# Searching among crystals that contain cadmium for a target volume per atom

Here the search runs over 9 crystals that contain cadmium, seeking a volume per atom of 27.9 Å³ within 0.4 Å³. We compute one candidate at a time, with PET-OMat-S+D3(BJ) in UPET.

The table below gives the known mean atomic mass of each candidate.

| candidate | mean atomic mass (u) |
|---|---|
| ZnCdSe2 (R3m) | 84 |
| ZnCdCl4 (C2/m) | 53 |
| MgCdSn2As4 (I-4) | 84 |
| Be3CdS4 (P3m1) | 33 |
| Cd6Se5S (P3m1) | 92 |
| Zn2Cd4Se5S (Cm) | 84 |
| Cs4CdNi3F12 (R-3m) | 52 |
| ZnCdCu4Si2Se8 (Pm) | 70 |
| ZrCdBr2O2 (P4mm) | 66 |

We choose with a rule drawn from earlier results for crystals that contain cadmium: a higher mean atomic mass mostly means a larger volume per atom.

We start with Be3CdS4, whose volume per atom comes out as 16.3 Å³.

The value is below the target, so we turn to a crystal with a higher mean atomic mass. For ZnCdSe2, at 84 u, the result is 25.6 Å³.

To bring the value up, we pick Cd6Se5S, whose mean atomic mass of 92 u is higher. This yields 28.1 Å³.

That matches 27.9 Å³ within the tolerance, so this crystal is the one sought, found after three runs.